### The band gap of crystals that contain selenium: selecting a candidate with a desired value

Among 10 crystals that contain selenium, a crystal is sought with a band gap of 3.275 eV, within a tolerance of 0.100 eV. The band gap of each candidate is calculated in turn with r2SCAN, using VASP 6.6.1. For each candidate, the mean atomic mass is already available and is listed below.

\begin{tabular}{lrr}
\hline
candidate & structure & mean atomic mass (u) \\
\hline
Mg2ZnCd3Te2Se4 & Cm & 85 \\
TeSeO4 & Ima2 & 45 \\
Zn2TeSe & Pmc2\_1 & 84 \\
ScAgSe2 & P2\_12\_12\_1 & 78 \\
Ca2TeSe & R3m & 72 \\
Zn2CdHgTe2Se2 & Cmm2 & 107 \\
Nb5Se4 & I4/m & 87 \\
SnPb3Te2Se2 & Pm & 144 \\
Hg4Te3Se & I-42m & 158 \\
Zn3CdSe4 & P-43m & 78 \\
\hline
\end{tabular}

In earlier results for crystals that contain selenium, the mean atomic mass and the band gap mostly move in opposite directions, those with a higher mean atomic mass having a smaller band gap. This serves as a guide to the choice.

Nb5Se4 is calculated first and gives 0.000 eV. Since the value falls short of the target, the next candidate should have a lower mean atomic mass. The choice falls on TeSeO4 (45 u), which gives 3.338 eV. Accordingly, this is the crystal that was looked for, and no further candidates need be examined.